## The minimum direct gap of MgBe2N2 (P-3m1) as a function of pressure

Problem: determine the pressure that gives MgBe2N2 (P-3m1) a minimum direct gap of 5.224 eV ± 0.010 eV. Method: PBEsol+D3(BJ), as run in GPAW 26.7.0. Before these calculations, the structures had been relaxed with a different method, PBEsol. Runs can be carried out at 0, 1.5, 3 and 4.5 GPa, and at no other setting.

We begin at 0 GPa, which yields 5.052 eV. An extreme setting was used first, and the value it produced is below the target. Because no setting lies further out, the search proceeds inward to 1.5 GPa, which gives 5.140 eV. A straight line through the last two points puts the target near 2.9 GPa. We run at 3 GPa, the nearest available setting, and obtain 5.227 eV. The result lies within the tolerance of the target value, and the search stops after three runs.